Thickness of a film with (110) faces as a control on the band gap of AlAs (zinc blende)

The target is a band gap of 1.503 eV for AlAs (zinc blende), within 0.050 eV. We calculate with r2SCAN in VASP 6.6.1 to locate the thickness of a film with (110) faces that gives it. Runs are available at 4, 8, 12 and 16.1 Å and at no other setting.

A first calculation at 12 Å gives 1.377 eV. This is too low, and one run does not show which way to go, so we try 8 Å next. It gives 1.519 eV. That meets the target of 1.503 eV within the tolerance, and the search stops after two runs.